Which of 14 crystals of four elements had a basal-plane lattice thermal conductivity at 300 K of 9.6 W/(m K), within 2.0 W/(m K)? To find out, we calculated the basal-plane lattice thermal conductivity at 300 K of one candidate at a time, using PET-MAD-S 1.6 in UPET.

Earlier calculations had given us the Debye temperature for each candidate. The table below lists them.

```
candidate           elastic Debye temperature (K)
Al2GaAsP2 (I-4m2)                          436.40
AlIn2AsP2 (P3m1)                           307.41
ScAlGaN3 (P3m1)                            824.78
ScAl2InN4 (I-4)                            605.87
Cs2Mg2SbP (P4mm)                           207.75
Zn3Hg3Se2S4 (P3m1)                         207.14
YAl2GaN4 (P-42m)                           572.61
GaIn2SbAs2 (P3m1)                          232.10
In3SbAsP (P3m1)                            228.39
Al2InAsP2 (P3m1)                           368.70
ZrHfGe2O8 (I-4)                            566.01
In5SbAsP3 (R3m)                            246.87
Ga5SbAsP3 (R3m)                            349.79
Ba2AuClO2 (R-3m)                           171.98
```

We used a trend seen in earlier results for crystals of four elements: those with a higher Debye temperature mostly had a higher basal-plane lattice thermal conductivity at 300 K. This guided which candidate we picked.

We began with Ba2AuClO2 and obtained a basal-plane lattice thermal conductivity at 300 K of 3.0 W/(m K). We were below the target. Following the rule of thumb, we tried GaIn2SbAs2, whose Debye temperature of 232.10 K is higher. The result was 10.9 W/(m K). The value lay within the tolerance, so this crystal was the one, and the search was complete after two runs.